This section determines the thickness of a hydrogen-capped film with (110) faces for which SnC (zinc blende) attains an ionisation energy of 4.651 eV, to within 0.010 eV, using LDA calculations in GPAW 26.7.0. The geometries were taken from an earlier relaxation with r2SCAN. It should be kept in mind that the runs are restricted to the settings 5.4, 7.2, 9 and 10.8 Å.

The search begins at 7.2 Å, where the result is 4.726 eV.

With the value above the target and only one run available, it is not clear in which direction to proceed, so the setting is tried at 9 Å as well. This gives 4.654 eV. This result lies close enough to the target, so no further runs are needed.